### On the strain along [11-20] under uniaxial stress at which Bi2Te2S (R-3m) attains a set volume per atom

Sought: the strain along [11-20] under uniaxial stress at which the volume per atom of Bi2Te2S (R-3m) reaches 32.68 Å³, within 0.02 Å³. This is answered by calculations with rVV10 in the unnamed plane-wave code. Calculations are possible at -3, -2, -1 and 0 % and at no other setting.

The search begins at 0 %, which gives 32.79 Å³.

So far the result is too high. It is known that stretching a crystal usually gives it more volume. The next setting was therefore −1 %, which gave 32.68 Å³. The target is reached within the tolerance, and the search is stopped.